Among 9 crystals of space group C2/m that contain oxygen, which one has a band gap equal to 2.367 eV, to within 0.100 eV? We answer this by calculating the band gap of candidates in turn, using HSE06 in the unnamed code. The crystal structures had been relaxed beforehand with PBEsol. The known mean atomic masses of the candidates are these.

```
candidate   mean atomic mass (u)
ZrSiO4                     30.55
CaMg2Hg3O6                 65.54
Na2GaCoO4                  29.83
Cs2CuAgO2                  78.21
Y2Si2O7                    31.45
Ca2Ti2MnO8                 27.60
Ce3ZrO8                    53.30
Li2GaInO4                  32.80
MgZnO2                     30.42
```

We are guided by earlier results for crystals of space group C2/m that contain oxygen: within this group, a higher mean atomic mass mostly goes with a smaller band gap.

1. Starting with Na2GaCoO4, the calculation gives 4.251 eV.
2. The result is above the target. The next candidate should have a higher mean atomic mass, and Ce3ZrO8, at 53.30 u, gives 3.661 eV.
3. To bring the value down, we move to CaMg2Hg3O6, whose mean atomic mass of 65.54 u is higher. Its result is 3.408 eV.
4. Too high, so a higher mean atomic mass is wanted. We take Cs2CuAgO2 (78.21 u), which yields 2.349 eV.

Cs2CuAgO2 meets the target with 2.349 eV, after four runs.